This search goes through 9 crystals of three elements to find one with an effective electron mass of 1.52 mₑ, within 0.04 mₑ. The effective electron mass is calculated for one candidate at a time, using r2SCAN in GPAW. The crystal structures had been relaxed with PBEsol before these calculations. For each candidate, the minimum direct gap is already known from earlier calculations:

| candidate | minimum direct gap (eV) |
|---|---|
| LiGaTe2 (I-42d) | 2.3 |
| TiSiO4 (Cmmm) | 1.6 |
| LiGaSe2 (I-42d) | 2.7 |
| Cs2HgSe2 (Pbam) | 2.3 |
| HgCdTe2 (P3m1) | 0.3 |
| VInO4 (I4_1/a) | 2.1 |
| GaBP2 (P-4m2) | 0.9 |
| Ca4Te3Se (Pm-3m) | 2.0 |
| LaH2F (P6/mmm) | 2.8 |

The choice is guided by a trend seen in earlier results for crystals of three elements: the ones with a larger minimum direct gap mostly have a larger effective electron mass.

We start with Ca4Te3Se, which gives 0.35 mₑ. The result is below the target, so we move to a larger minimum direct gap and try LaH2F, at 2.8 eV. It gives 1.52 mₑ. So this crystal matches within the tolerance, and the search stops here.